The goal is a maximum zone-centre phonon frequency without LO shift of 480.7 cm⁻¹ for TiN (rock salt), within 0.3 cm⁻¹. We change the shear strain between [110] and [001] and calculate the maximum zone-centre phonon frequency without LO shift with MEAM, using LAMMPS 22 Jul 2025. Pick the setting from this list: 0, +1.8, +3.6 and +5.4 %. Other values cannot be run.

The search starts at 0 %, with a result of 473.3 cm⁻¹.
The result of the first run, at an end setting, is too low. This leaves settings on one side only. So +3.6 % is the next choice. It gives 479.9 cm⁻¹.
The step helped, but not enough. The next run is further on, at +5.4 %. It gives 481.3 cm⁻¹.
We stop here. The target of 480.7 cm⁻¹ lies between the values from +3.6 % and +5.4 %, and no setting lies between them. Both values are outside the tolerance. +5.4 % comes closest with 481.3 cm⁻¹. Interpolation gives an estimate of about +4.6 %.